For GaAs (wurtzite), we ask which biaxial strain in the (0001) plane gives a density of 4.95 g/cm³, with a tolerance of 0.03 g/cm³, and answer it with PBE runs in VASP 6.6.1. Runs can be performed at -3, -1.5, 0, +1.5 and +3 %, but not at any intermediate setting.

Our first run is at 0 % and gives 5.06 g/cm³.

Because stretching a crystal usually lowers its density, a value that is too high points toward +3 %. That run gives 4.81 g/cm³.

The last two runs suggest, on a straight line, a setting of about +1.3 %. We use +1.5 % and get 4.94 g/cm³.

That result meets the target of 4.95 g/cm³ within the tolerance, and we stop after three runs.